This section seeks the biaxial strain in the (001) plane for which AlGa2P3 (I-4m2) attains a minimum direct gap of 1.824 eV, allowing a deviation of 0.008 eV. The minimum direct gap is calculated with PBE using GPAW. Runs were possible at -1.5, -0.75, 0, +0.75 and +1.5 % only, and the discussion below is confined to these settings.

The search begins at 0 %, where the result is 1.755 eV. This value is below the target, and a single run does not reveal in which direction the setting should change. A second calculation is therefore made at -1.5 %, giving 1.842 eV. As the target is enclosed by the results at -1.5 % and 0 %, the search continues at -0.75 %, which lies within this interval, and gives 1.800 eV. No available setting reproduces the target of 1.824 eV within the tolerance. The target lies between the results for the neighbouring settings -1.5 % and -0.75 %, yet neither is sufficiently close. The nearer of the two is -1.5 %, with 1.842 eV, and a linear interpolation between the two results reaches the target at approximately -1.18 %.